**Solution: choosing one of the crystals that contain oxygen by its density**

Problem: which of 15 crystals that contain oxygen has a density of 5.3 g/cm³, within 0.2 g/cm³? I calculate the density with PBE in VASP, one candidate at a time. The table lists the mean atomic mass, which I already have for all candidates.

| candidate | mean atomic mass (u) |
|---|---|
| WMoO6 (Amm2) | 47 |
| TiO2 (P3_221) | 27 |
| PbSb2O6 (P-31m) | 61 |
| BaSrBi4O12 (P2/m) | 70 |
| LuAlIn2O6 (P4/mmm) | 53 |
| BaNaNbBiO6 (F-43m) | 56 |
| GeSnO4 (I4_1md) | 43 |
| NbInPb2O6 (Amm2) | 72 |
| V2CdP4O14 (P-1) | 27 |
| TiSn3O8 (I-42m) | 44 |
| Nb2SbO7F (Amm2) | 40 |
| Gd2Sn2O7 (Fd-3m) | 60 |
| LiNiPO4 (R-3) | 23 |
| YAl3O6 (Pm) | 27 |
| PbSbAsO6 (P312) | 56 |

I choose using a trend from earlier results for crystals that contain oxygen: where the mean atomic mass is higher, the density is mostly higher as well.

I start with V2CdP4O14, whose density comes out as 3.6 g/cm³. Since that falls short, I pick TiSn3O8, with the higher mean atomic mass of 44 u. Its result is 6.4 g/cm³. Linear estimate: a mean atomic mass of about 37 u. Among the remaining crystals Nb2SbO7F is closest, with 40 u, and I find 5.3 g/cm³. The result is within the tolerance, so this is the crystal I wanted.